The aim is to find, among 11 rhodium-doped crystals, one with a substitution energy of 1.0 eV, within 0.2 eV. Candidates are calculated one after another with r2SCAN+rVV10 in the unnamed plane-wave code. Known values of the distance to the site's neighbours, from earlier calculations, are listed for each candidate below.

| candidate | crystal structure | defect | mean distance to neighbours (Å) |
|---|---|---|---|
| SnS2 | P6_3mc | Rh-doped, cell of 24 atoms | 2.39 |
| FeNi3 | Cu3Au type | Rh-doped, cell of 32 atoms | 2.51 |
| LiLa2FeO6 | R-3 | Rh-doped, cell of 40 atoms | 1.93 |
| RuP2 | Pnnm | Rh-doped, cell of 24 atoms | 2.38 |
| ZnTe | zinc blende | Rh-doped, cell of 32 atoms | 2.63 |
| TiO2 | I4_1/amd | Rh-doped, cell of 30 atoms | 1.97 |
| WN | WC type | Rh-doped, cell of 36 atoms | 2.35 |
| La2MgCoO6 | R-3 | Rh-doped, cell of 40 atoms | 1.96 |
| Ge2Sb2Te5 | P-3m1 | Rh-doped, cell of 36 atoms | 2.74 |
| Cu2ZnSnS4 | I-4 | Rh-doped, cell of 32 atoms | 2.29 |
| GaN | wurtzite | Rh-doped, cell of 36 atoms | 2.06 |

The search relies on a trend seen in earlier results for rhodium-doped crystals. Those with a larger distance to the site's neighbours mostly have a lower substitution energy.

The search starts with Rh-doped GaN, which gives 5.0 eV. The value lies above the target, so the next candidate needs a larger distance to the site's neighbours. Rh-doped FeNi3, with 2.51 Å, gives 0.9 eV. This is the crystal the search was aiming for.